### The lattice parameter a of InBPN (P3m1) as a function of pressure

At which pressure does the lattice parameter a of InBPN (P3m1) reach 3.306 Å, within 0.005 Å? Calculations with PET-OMat-S in UPET are used to answer this. Calculations are available at 0, 4, 8 and 12 GPa and at no other settings.

A first calculation is made at 0 GPa and returns 3.379 Å.

With the current result too high, the next step follows from the fact that pressure usually shortens the lattice parameters. That step is 8 GPa, and its value is 3.305 Å.

Since this falls within the tolerance, the search is complete.